### The share of Ga replaced by Al at which GaP (zinc blende) attains a given maximum zone-centre vibration frequency

The task is to find the share of Ga replaced by Al that brings the maximum zone-centre vibration frequency of GaP (zinc blende) to 430.10 cm⁻¹, within 0.90 cm⁻¹, with PET-OMAD-S calculations in UPET 0.3.1. Calculations are available only at 0, 25, 50, 75 and 100 %.

The search starts at 50 %, which gives 426.13 cm⁻¹.

Since the value is too low and one run leaves the direction open, the next run is at 75 %, giving 429.67 cm⁻¹. With this value inside the tolerance, no further runs are needed.